Target for TiSn3Te4S4 (R3m): mean nearest-neighbour distance of 2.5654 Å, tolerance 0.0030 Å. The setting varied is share of Te replaced by Se. Calculations use PBEsol in VASP 6.6.1. The available settings are 0, 25, 50, 75 and 100 %, and no others can be run.

The first calculation, at 25 %, returns 2.5884 Å. Too high, and the direction is not yet known. Second run at 50 %: 2.5664 Å. This is within tolerance of the target, so the search ends.